Biaxial strain in the (001) plane as a means of setting the minimum direct gap of Ga5SbAs2P2 (Cm)

We determine the biaxial strain in the (001) plane at which the minimum direct gap of Ga5SbAs2P2 (Cm) reaches 1.165 eV to within 0.009 eV, using HSE06@PBE calculations in GPAW. The crystal structures had previously been relaxed with PBEsol. Runs are available exclusively at -1, 0, +1 and +2 %, and no intermediate settings were examined.

An initial run at 0 % yields 1.299 eV.

The value is too high. Since one run alone does not show which way to proceed, a further run is made at -1 %, which yields 1.346 eV.

From a linear estimate through the last two points, the target should lie at roughly +2.9 %. At +2 %, the closest available setting, we obtain 1.169 eV.

As this matches 1.165 eV within the tolerance, the procedure is complete after three runs.